**Searching among crystals that contain zinc for a given elastic constant C11**

This section seeks, among 8 crystals that contain zinc, a crystal whose elastic constant C11 equals 321.79 GPa to within 8.00 GPa, with each candidate calculated in turn using MACE-MPA-0+D3(BJ) as implemented in MACE. Previous calculations supply the formation energy of all candidates considered here, which are listed in the following table.

| candidate | formation energy (eV/atom) |
|---|---|
| MgZnCd2O4 (P3m1) | -1.6331 |
| Mg4ZnO5 (I4/mmm) | -2.6748 |
| Zn3Cd2HgTe6 (P3m1) | -0.3082 |
| Ta2Zn2O7 (Fd-3m) | -2.3301 |
| Mg3ZnSe4 (P3m1) | -1.1019 |
| MgZnSe2 (R3m) | -0.9567 |
| ZnIn4CdO8 (F-43m) | -1.6856 |
| Mg2Zn4Te3Se3 (P3m1) | -0.6637 |

For crystals that contain zinc, earlier results indicate that a higher formation energy mostly comes with a lower elastic constant C11. This relation is used to direct the search.

1. The search opens with MgZnCd2O4, for which the elastic constant C11 comes to 131.07 GPa.
2. This falls short of the target, and the search therefore turns to a crystal with a lower formation energy, namely Mg4ZnO5 (-2.6748 eV/atom). Its result is 319.22 GPa.

This is accordingly the crystal that the search set out to find.